Which of 11 crystals that contain boron has an elastic constant C13 of 91 GPa, within 4 GPa? I worked through them one at a time with PET-OMAD-S calculations in UPET 0.3.1.

For each candidate, the volume per atom is known from earlier calculations and is shown below.

| candidate | volume per atom (Å³) |
|---|---|
| Al2BAs3 (P3m1) | 19.8 |
| Al5BPN5 (P3m1) | 10.8 |
| Li4BN2Cl (P4/mmm) | 16.8 |
| In2BBi2P (I-4m2) | 27.4 |
| GaB3Sb2N2 (P3m1) | 13.2 |
| InGeB (P6_3/mmc) | 18.6 |
| GaB2P3 (I-4m2) | 14.0 |
| GaB4P2N3 (R3m) | 9.2 |
| LaRu3B2 (P6/mmm) | 13.3 |
| In2BP3 (I-4m2) | 20.0 |
| Al2InB3N6 (P3m1) | 8.9 |

I chose the next candidate using a trend from earlier results: for crystals that contain boron, a larger volume per atom mostly means a lower elastic constant C13.

I began with GaB3Sb2N2. Its elastic constant C13 comes out at 57 GPa.

To bring the value up, Al2InB3N6 is chosen for its smaller volume per atom (8.9 Å³). Result: 105 GPa.

A straight line through the last two results puts the target at a volume per atom of about 10.2 Å³. Of the candidates left, Al5BPN5 comes nearest with 10.8 Å³, and it gives 79 GPa.

A linear estimate from the last two results gives a volume per atom of roughly 9.9 Å³, so I went with GaB4P2N3 (9.2 Å³), the closest left, and got 89 GPa.

That matches 91 GPa, so this is the crystal I was after, found in four runs.